Finding the biaxial strain in the (100) plane that gives K4I2O (I4/mmm) the mean nearest-neighbour distance we want

We now use SIESTA and PBE to find out at what biaxial strain in the (100) plane the mean nearest-neighbour distance of K4I2O (I4/mmm) comes to 2.96 Å, allowing a tolerance of 0.01 Å. You cannot pick any setting you like, though. A run can be carried out at -2, -1, 0, +1 and +2 % only.

At 0 %, the first run comes out at 2.91 Å. So far the value is too low. Since stretching a crystal usually moves its atoms apart, the next setting to try is +1 %, which gives 2.94 Å.

If we draw a straight line through the last two results, it meets the target at roughly +1.7 %. We therefore run at +2 %, the closest available setting, and get 2.96 Å. This lies within the tolerance, so the search is finished after three runs.

To sum up, the following table gathers the runs described so far, listed in the order in which they were done.

```
strain (%)	mean nearest-neighbour distance (Å)
0	2.91
1	2.94
2	2.96
```